To find which of 11 crystals that contain oxygen has an elastic constant C44 of 36.49 GPa, within 5.00 GPa, we run PBEsol+U calculations in SIESTA on one candidate at a time. The table below lists the mean nearest-neighbour distance of every candidate, taken from earlier calculations.

| candidate | structure | mean nearest-neighbour distance (Å) |
|---|---|---|
| ScIn2Cu3O6 | P-3m1 | 1.92 |
| ZrGeO4 | I-4m2 | 1.95 |
| NiO | R-3m | 2.09 |
| SrTiO3 | cubic perovskite | 2.13 |
| CaTiO3 | cubic perovskite | 2.10 |
| GaInCu2O4 | P-3m1 | 1.92 |
| GaIn2Cu3O6 | P-3m1 | 1.92 |
| MgO | rock salt | 2.12 |
| Li2MoSnO6 | R-3 | 1.94 |
| ZnO | rock salt | 2.13 |
| SnO | rock salt | 2.53 |

In earlier results for crystals that contain oxygen, the elastic constant C44 mostly rises with the mean nearest-neighbour distance, so a larger mean nearest-neighbour distance points to a higher elastic constant C44. This guides our choice.

Starting with ZnO, we get an elastic constant C44 of 62.23 GPa. The result is above the target, so we move to a smaller mean nearest-neighbour distance. The crystal NiO, at 2.09 Å, gives 137.08 GPa. The rule of thumb fails for NiO: its result moved away from the target. The mean nearest-neighbour distance is not the whole story, so we go on. To come down, we choose ScIn2Cu3O6, whose mean nearest-neighbour distance is smaller, at 1.92 Å. Its result is 13.03 GPa. From the last two results, a linear estimate gives a mean nearest-neighbour distance of about 1.95 Å. We take ZrGeO4, the nearest remaining crystal at 1.95 Å, and get 32.54 GPa. This is the crystal we were looking for.